# Locating a target maximum zone-centre phonon frequency without LO shift within a set of crystals of space group I-4m2

We sought which of 8 crystals of space group I-4m2 has a maximum zone-centre phonon frequency without LO shift of 503 cm⁻¹, within 20 cm⁻¹, calculating the maximum zone-centre phonon frequency without LO shift one candidate at a time with PET-OMAD-S in UPET 0.3.1.

Earlier calculations provide the bulk modulus for every candidate, as summarized below.

```json
[
  {"candidate": "Al2GaAs2N", "bulk modulus (GPa)": 91.04},
  {"candidate": "ScAl2N3", "bulk modulus (GPa)": 175.11},
  {"candidate": "TiWC", "bulk modulus (GPa)": 208.00},
  {"candidate": "Ga2BSbAs2", "bulk modulus (GPa)": 74.36},
  {"candidate": "AlIn2Sb2As", "bulk modulus (GPa)": 48.53},
  {"candidate": "Ge3Pb5C2", "bulk modulus (GPa)": 52.90},
  {"candidate": "Ge3Sn5C2", "bulk modulus (GPa)": 71.31},
  {"candidate": "GaIn4SbAs4", "bulk modulus (GPa)": 52.23}
]
```

Among crystals of space group I-4m2, a higher bulk modulus has mostly gone with a higher maximum zone-centre phonon frequency without LO shift in earlier results, and the choice of candidates is guided by this. For the first candidate, Ga2BSbAs2, the calculation gives 557 cm⁻¹. As the result is too high, Ge3Pb5C2 was taken next because of its lower bulk modulus, 52.90 GPa, and it gives 425 cm⁻¹. On a linear estimate from the two most recent results, the target corresponds to a bulk modulus near 65.58 GPa. The closest remaining candidate is Ge3Sn5C2, at 71.31 GPa. Its result is 491 cm⁻¹. As this value agrees with 503 cm⁻¹ within the tolerance, this is the crystal sought, and the search ends here.